Finding the biaxial strain in the (001) plane that gives AlN (zinc blende) a set in-plane stress

Unnamed-code calculations with PBE guide the search. The target is an in-plane stress of 1.95 GPa for AlN (zinc blende), within 0.40 GPa. We vary the biaxial strain in the (001) plane. The runs exist for -1.6, -0.8, +0.8 and +1.6 %, and for no other settings.

We begin with -0.8 %. This gives -2.27 GPa.

Our current result is too low. Because more stretching needs more tensile stress, we choose +1.6 % next. That run gives 4.07 GPa.

The linear estimate from the last two runs is about +0.80 %. The nearest setting we can use is +0.8 %. The result is 2.11 GPa.

That is close enough to 1.95 GPa, and we stop here after three runs.